The task is to find, among 8 crystals that contain arsenic, one with a minimum optical phonon frequency of 37.9 cm⁻¹, to within 2.0 cm⁻¹. Each candidate is calculated separately with RPBE in SIESTA.

For each candidate, the bulk modulus is already known from previous calculations:

| candidate | structure | bulk modulus (GPa) |
|---|---|---|
| Al2SbAs | P-4m2 | 53.7 |
| Al3Sb2As | Imm2 | 51.5 |
| Al3SbAs2 | P3m1 | 56.4 |
| MgSnAs2 | R3m | 38.8 |
| In2AsP | P3m1 | 48.7 |
| In3AsP2 | Imm2 | 49.1 |
| GaInBiAs | Pmm2 | 37.2 |
| Zr4Co4Sb3As | P-43m | 134.1 |

For crystals that contain arsenic, previous results suggest a simple guide: where the bulk modulus is higher, the minimum optical phonon frequency is mostly higher as well. The candidates are picked with this in mind.

For Al3SbAs2, the first candidate, the calculated minimum optical phonon frequency is 56.7 cm⁻¹. Because this is too high, we try MgSnAs2, which has a lower bulk modulus (38.8 GPa), and obtain 48.0 cm⁻¹. The value is too high. A lower bulk modulus should help, so GaInBiAs (37.2 GPa) is next. Its result is 37.8 cm⁻¹. This crystal meets the target of 37.9 cm⁻¹, and the search stops after three runs.